At what share of S replaced by Te does the longitudinal speed of sound of PbS (rock salt) come to 3.34 km/s, within 0.03 km/s? Calculations with PBE in VASP 6.6.1 answer this. Values exist only at 0, 25, 50, 75 and 100 %, with no intermediate settings.

The first run, at 100 %, gives 3.00 km/s. A value below the target at the outermost setting leaves settings on one side only. The next, 50 %, yields 3.22 km/s. A straight line through the last two runs reaches the target at about 23 %, and the nearest available setting, 25 %, gives 3.36 km/s. The target of 3.34 km/s is thus met within the tolerance.